I went looking among 11 crystals that contain tungsten for one with a minimum direct gap of 1.492 eV (tolerance 0.040 eV), running FLEUR with LDA on one candidate after another. All structures had been relaxed with rev-vdW-DF2 first, and I used them as they were. I already had the mean atomic mass for all of them:

\begin{tabular}{lrr}
\hline
candidate & structure & mean atomic mass (u) \\
\hline
WO2 & P6\_3/mmc & 72 \\
W3MoTe3Se5 & P3m1 & 119 \\
WS2 & R3m & 83 \\
WMoTe4 & Pmma & 132 \\
WTeS & R3m & 114 \\
WMo3Te5S3 & Pm & 100 \\
WMoSe3S & P3m1 & 91 \\
WS2 & P6\_3/mmc & 83 \\
W3MoTe8 & P-6m2 & 139 \\
WMoSe2S2 & P-6m2 & 84 \\
WMoS4 & P-3m1 & 68 \\
\hline
\end{tabular}

Earlier results for crystals that contain tungsten show that those with a higher mean atomic mass mostly have a smaller minimum direct gap, so I used that to guide my choice.

I began with WMoTe4 and found a minimum direct gap of 0.802 eV. As the last result was too low, the search moved to a lower mean atomic mass and took WMoSe3S (91 u), giving 1.412 eV. A straight line through the last two results puts the target at a mean atomic mass of about 86 u. Of the crystals left, WMoSe2S2 comes nearest (84 u), and it gave 1.103 eV. With WMoSe2S2 I ended up further from the target, which the rule of thumb didn't predict. Other factors besides mean atomic mass must matter. I kept going. As the last result was too low, the search moved to a lower mean atomic mass and took WMoS4 (68 u), giving 1.494 eV. So this is the crystal I was looking for, and I stopped after four runs.